We look for a crystal with a change in volume per atom of −2.12 %, give or take 0.10 %, among 11 point defects in crystals that contain sulfur. The change in volume per atom is computed for one candidate after another, with PET-OMat-S+D3(BJ) in UPET 0.3.1.

Below is the distance to the site's neighbours of each candidate, as found in earlier calculations.

| candidate | crystal structure | defect | mean distance to neighbours (Å) |
|---|---|---|---|
| AlPS4 | I222 | 25% I | 2.84 |
| SeS | P2 | 16.7% Sb | 2.64 |
| ZrSeS | C2/m | 8.33% N | 2.06 |
| Hf3TiSe3S5 | P3m1 | Nb-doped, cell of 48 atoms | 2.55 |
| Al2SeS | P-6m2 | C-doped, cell of 32 atoms | 1.99 |
| Sb2Te2S | R3m | Cl-doped, cell of 35 atoms | 2.99 |
| Zn2In2S5 | R3m | Se-doped, cell of 36 atoms | 2.35 |
| WMoTe2S2 | P3m1 | Cl-doped, cell of 24 atoms | 2.48 |
| Sb2S3 | Pnma | 4.17% P | 2.60 |
| Ga4Te2SeS | P3m1 | 4.17% Si | 2.53 |
| Mg3Zn3SeS5 | P3m1 | Sb-doped, cell of 48 atoms | 2.62 |

Earlier results for point defects in crystals that contain sulfur show that those with a larger distance to the site's neighbours mostly have a larger change in volume per atom, which helps choose where to look next.

1. To start, we calculate Cl-doped WMoTe2S2 and get 0.70 %.
2. The value lies above the target, and Se-doped Zn2In2S5, whose distance to the site's neighbours of 2.35 Å is smaller, is tried next. The result is 0.60 %.
3. Being too high, this points towards a smaller distance to the site's neighbours. The candidate ZrSeS with 8.33% N, with a distance to the site's neighbours of 2.06 Å, gives −0.45 %.
4. The result is too high, so the next distance to the site's neighbours should be smaller. C-doped Al2SeS has 1.99 Å. It gives −2.10 %.

This is the crystal we were looking for, so the search stops here.